# Finding a crystal with a wanted mean nearest-neighbour distance among crystals of space group P-3m1

Among 9 crystals of space group P-3m1, I looked for one with a mean nearest-neighbour distance of 2.684 Å, within 0.040 Å, calculating the mean nearest-neighbour distance with PBEsol in GPAW for one candidate at a time.

Each candidate's mean atomic mass, known in advance, is given below:

\begin{tabular}{lr}
\hline
candidate & mean atomic mass (u) \\
\hline
ZrSiO4 & 30.6 \\
Li2CdAg3 & 75.0 \\
VWN2 & 65.7 \\
Zr2HfSe6 & 92.8 \\
BaB2H2 & 32.2 \\
InAg3 & 109.6 \\
Mg3SeO2 & 30.6 \\
MgAl2C2 & 20.5 \\
Cs4CuRhC4 & 74.6 \\
\hline
\end{tabular}

Earlier results for crystals of space group P-3m1 show that those with a higher mean atomic mass mostly have a larger mean nearest-neighbour distance. I used this to guide the choice of candidates. Starting with VWN2, I obtained a mean nearest-neighbour distance of 2.095 Å. The result being too low, the next candidate was InAg3, which has a higher mean atomic mass (109.6 u). It gave 2.882 Å. A linear estimate from the last two results gives a mean atomic mass of about 98.6 u. The closest remaining candidate is Zr2HfSe6, with 92.8 u, which gave 2.765 Å. Joining the last two results by a straight line suggests a mean atomic mass of about 81.2 u. I took Li2CdAg3 (75.0 u), the nearest of those left, and obtained 2.700 Å. This is the crystal sought. The search took four runs in total.